# Search for a target electron affinity in a set of sheets that contain chlorine

Among 11 sheets that contain chlorine, a crystal with an electron affinity of 3.88 eV, within 0.05 eV, is sought. The candidates are calculated individually with PBE+D3(BJ) in VASP 6.6.1. Values of the band gap, known from earlier calculations, are listed for all candidates below.

\begin{tabular}{lrr}
\hline
candidate & form & band gap (eV) \\
\hline
CuTe2Cl & 2 layers & 0.611 \\
MnPbI2Cl2 & 2 layers & 1.843 \\
CdBiClO2 & 2 layers & 3.032 \\
Cd2HgCl6 & single layer & 2.893 \\
Mg2ZnCl6 & single layer & 5.071 \\
ZnCdCl4 & 2 layers & 3.903 \\
InClO & single layer & 2.635 \\
BiClO & 3 layers & 2.669 \\
ZrSnN2Cl2 & single layer & 1.386 \\
AlGaCl6 & 2 layers & 3.862 \\
MgCdCl4 & 3 layers & 4.037 \\
\hline
\end{tabular}

Previous calculations on sheets that contain chlorine show that a smaller electron affinity is mostly found together with a larger band gap. The next candidate is chosen with this in mind.

Calculation begins with Cd2HgCl6, which gives 4.80 eV. The value lies above the target. Moving to a larger band gap, the next choice is MgCdCl4 (band gap: 4.037 eV), with the result 3.84 eV. This is the crystal that was sought, and the search ends here.